We search 13 crystals that contain hydrogen for a minimum direct gap of 2.1 eV, within 0.1 eV. Each candidate is calculated in turn with WC in FLEUR MaX-R8.1. These calculations start from structures relaxed beforehand with PBEsol.

For all candidates, the mean atomic mass is known in advance. It is given below.

| candidate | structure | mean atomic mass (u) |
|---|---|---|
| MgH2 | rutile | 9 |
| AlHO2 | Pa-3 | 15 |
| KH | rock salt | 20 |
| CaMgFeH6 | F-43m | 14 |
| CsH | rock salt | 67 |
| Rb2PtH4 | I4/mmm | 53 |
| LaH2F | P6/mmm | 40 |
| LiAlH4 | P-43m | 6 |
| CuH | wurtzite | 32 |
| MgH2 | Imma | 9 |
| Ba2RuH6 | Fm-3m | 42 |
| K2PtH4 | I4/mmm | 40 |
| NaLi2H3 | P-3m1 | 7 |

For crystals that contain hydrogen, a higher mean atomic mass mostly goes with a smaller minimum direct gap. The search uses this trend to pick candidates. The search begins with MgH2 (Imma), which gives a minimum direct gap of 3.1 eV. The result is too high. We turn to a higher mean atomic mass and choose KH (20 u). It yields 3.3 eV. The result for KH moved away from the target. This goes against the rule of thumb. So the mean atomic mass is not all that counts. The search goes on. Since the result is too high, LaH2F comes next. Its mean atomic mass of 40 u is higher. The calculation gives 2.4 eV. From the last two results, a linear estimate gives a mean atomic mass of about 47 u. Among the remaining crystals, Ba2RuH6 is nearest, at 42 u. The calculation gives 2.1 eV. This is the crystal that was sought.